Among 15 crystals that contain barium, one with a shear modulus of 70.6 GPa, within 3.0 GPa, was sought. The shear modulus was calculated for one candidate at a time with MACE 0.3.16 at the MACE-MPA-0 level. The table below gives the formation energy of each candidate, as obtained in earlier calculations.

```
candidate            structure  formation energy (eV/atom)
Ba2Zr3PbO9              P4/mmm                       -3.10
Ba6AlGaO10               I-42m                       -2.56
BaSnO3        cubic perovskite                       -2.33
BaZrO3        cubic perovskite                       -3.38
BaSrHf2O6                Fm-3m                       -3.52
BaHf2SnO6               P4/mmm                       -3.06
Ba3Au2O6                I4/mmm                       -1.57
BaCoPtAs2                I-4m2                       -0.62
Ba3LaPb2                  Immm                       -0.44
Ba2SrZr2SnO9              Cmmm                       -3.03
Ba2BiPO6                 Fm-3m                       -2.21
BaSn2PbO6                 Amm2                       -1.93
BaSrHf2O6                 Pmm2                       -3.53
Ba2Na3SrP3                Amm2                       -0.79
CsBa2AsCl2               P-6m2                       -1.76
```

Earlier results for crystals that contain barium show that those with a higher formation energy mostly have a lower shear modulus. This is used to guide the choice of candidates. A first calculation for BaSrHf2O6 (Pmm2) gave 96.9 GPa. The value exceeds the target. Accordingly, Ba6AlGaO10, whose formation energy is higher at -2.56 eV/atom, was calculated next and yielded 19.1 GPa. A linear estimate from the last two results placed the target at a formation energy of about -3.20 eV/atom. The nearest candidate left was Ba2Zr3PbO9 (-3.10 eV/atom), which gave 79.5 GPa. Drawing a straight line through the previous two results pointed to a formation energy of about -3.02 eV/atom. Among those left, Ba2SrZr2SnO9 (-3.03 eV/atom) was closest. Its result was 72.3 GPa. This crystal is therefore the one that was sought, and the search is ended.